Which isotropic strain brings the width of the top valence band of YN (rock salt) to 2.35 eV, within 0.01 eV, was established by successive r2SCAN calculations with the unnamed plane-wave code. Calculations are available only at -0.84, 0, +0.55, +0.73, +0.86 and +2.04 %, so the search is confined to these settings.

A first run at 0 % produces 2.28 eV. The result lies below the target. To find out which way to go, a further run at +0.86 % was performed, which gives 2.21 eV. Drawing a straight line through the last two points suggests a setting of about -0.86 %. The calculation at -0.84 %, the nearest possible value, gives 2.36 eV. This is close enough to the target of 2.35 eV, and the search ended after three runs.

The runs described above are listed in the following table in the order in which they were carried out.

| strain (%) | top valence band width (eV) |
|---|---|
| 0 | 2.28 |
| 0.86 | 2.21 |
| -0.84 | 2.36 |